### Selection from crystals of space group I-4m2 that contain selenium for a given effective electron mass

Looking among 9 crystals of space group I-4m2 that contain selenium for an effective electron mass of 0.25 mₑ within 0.01 mₑ. Effective electron mass is calculated for one candidate at a time, with PBE in VASP 6.6.1.

The band gap of each candidate is known from earlier calculations.

| candidate | band gap (eV) |
|---|---|
| Cd5TeSe2S2 | 0.420 |
| MgZn2SeS2 | 1.911 |
| ScSnSe2I | 0.708 |
| Zn4BeSe5 | 1.511 |
| Mg2HgTe2Se | 0.722 |
| Zn5TeSe2S2 | 1.008 |
| ZnCd2Se3 | 0.603 |
| Mg5TeSe4 | 1.851 |
| Be4CdSe5 | 2.268 |

For crystals of space group I-4m2 that contain selenium, earlier results link a larger band gap mostly to a larger effective electron mass, which guides the next choice.

Start with Zn5TeSe2S2. Its effective electron mass is 0.11 mₑ. The value lies below the target, and a candidate with a larger band gap is taken: Be4CdSe5 (2.268 eV), which gives 0.25 mₑ. This crystal lies within tolerance of the target, and the search is complete.